The aim was to find which of 11 crystals that contain gallium had an effective hole mass of 1.9 mₑ, within 0.1 mₑ. The effective hole mass was calculated with r2SCAN in VASP for one candidate at a time. The crystal structures had been relaxed beforehand with PBE. Earlier calculations had already provided the band gap for each candidate, as shown below.

\begin{tabular}{lr}
\hline
candidate & band gap (eV) \\
\hline
Al3GaIn2Sb6 (C2) & 0.764 \\
GaInTeS (Pm) & 1.308 \\
Ba4TaGaO8 (C2/m) & 3.505 \\
Y2GaInO6 (P-6m2) & 2.679 \\
Al2GaBN4 (P3m1) & 3.691 \\
AlGa2AsP2 (P3m1) & 1.523 \\
YGa2BiO6 (R3) & 3.392 \\
YGaO3 (P3m1) & 1.596 \\
Al3GaInN5 (R3m) & 1.597 \\
GaAgSeS (Pc) & 0.850 \\
AlGaS3 (R-3) & 1.954 \\
\hline
\end{tabular}

For crystals that contain gallium, previous results indicated that the band gap and the effective hole mass mostly rose together, those with a larger band gap having a larger effective hole mass. This informed the selection. The first calculation, for Ba4TaGaO8, yielded 3.5 mₑ. As the value exceeded the target, the next candidate was Al3GaInN5, whose band gap was smaller at 1.597 eV. The result was 0.7 mₑ. A straight line through the last two results put the target at a band gap of about 2.415 eV. Of the candidates left, Y2GaInO6 came nearest, at 2.679 eV, and it gave 1.2 mₑ. The value lay below the target, so the search moved to a larger band gap. For YGa2BiO6, with 3.392 eV, the calculation gave 1.9 mₑ. With this result the search was complete, as the crystal met the target.